### Which of the crystals that contain iron reaches a target density

The aim is to find, among 8 crystals that contain iron, a crystal with a density of 10.9 g/cm³ within 0.1 g/cm³. Candidates are calculated one after another with MEAM in LAMMPS 22 Jul 2025.

Each candidate is listed here with its mean atomic mass, which needs no new calculation.

<table>
<tr><th>candidate</th><th>mean atomic mass (u)</th></tr>
<tr><td>MnFe3CoNi3 (P-4m2)</td><td>57</td></tr>
<tr><td>Mn2Fe2CoNi (P4mm)</td><td>57</td></tr>
<tr><td>FePd3 (Pmmm)</td><td>94</td></tr>
<tr><td>Fe3CoNi (Fmm2)</td><td>57</td></tr>
<tr><td>Fe2Co3Ni2 (I4mm)</td><td>58</td></tr>
<tr><td>MnFe2CoNi8 (P4/mmm)</td><td>58</td></tr>
<tr><td>MnFe3 (Cmmm)</td><td>56</td></tr>
<tr><td>FeCo (Pmm2)</td><td>57</td></tr>
</table>

The choice here is guided by earlier results for crystals that contain iron: a higher mean atomic mass mostly comes with a higher density.

We start with Mn2Fe2CoNi, which gives 8.0 g/cm³.

The result lies below the target. The next candidate therefore has a higher mean atomic mass: FePd3, at 94 u, which gives 10.9 g/cm³.

With this result, the search has found its crystal after two runs.